To see at which pressure ZnSnSb2 (I-42d) attains a mean nearest-neighbour distance of 2.61 Å, within 0.01 Å, we run a sequence of calculations with PBEsol in VASP 6.6.1. The calculations are limited to a fixed set of settings, namely 0, 1, 2 and 4 GPa, and no values in between are available.

The first calculation is done at 0 GPa. It gives 2.68 Å.

The value so far is too high. Since pressure usually brings the atoms closer together, the next setting should lie on the side this indicates, and so we take 2 GPa, which gives 2.64 Å.

Treating the last two runs as lying on a straight line, the target falls at about 3.5 GPa. At 4 GPa, the nearest available setting, we find 2.61 Å.

The result is close enough to the target of 2.61 Å, and no further runs are needed.